Our task is to find, among 8 crystals that contain cadmium, a crystal whose electronic permittivity is 4.355, within 0.030. Each candidate is calculated in turn with PBE+D3(BJ), using the unnamed plane-wave code.

Earlier calculations have already provided the band gap for all candidates. They are collected in the following table.

| candidate | band gap (eV) |
|---|---|
| Cd3Br5Cl (Cm) | 2.8 |
| CdCl2 (fluorite) | 1.6 |
| ZnCdCl4 (C2/m) | 3.7 |
| CdCl2 (CdI2 type) | 3.5 |
| MgCdCl4 (C2/m) | 3.9 |
| Mg2ZnCdCl8 (P-1) | 4.1 |
| CdCl2 (R-3m) | 3.5 |
| Cd3Br2Cl4 (P-1) | 3.0 |

We let earlier results for crystals that contain cadmium guide the choice. In those, a larger band gap mostly came with a lower electronic permittivity.

Our first candidate, Mg2ZnCdCl8, has an electronic permittivity of 3.195. The result is below the target. We therefore try CdCl2 (fluorite), with a smaller band gap of 1.6 eV, and obtain 4.364. This value is within the tolerance, so this crystal is the one we wanted.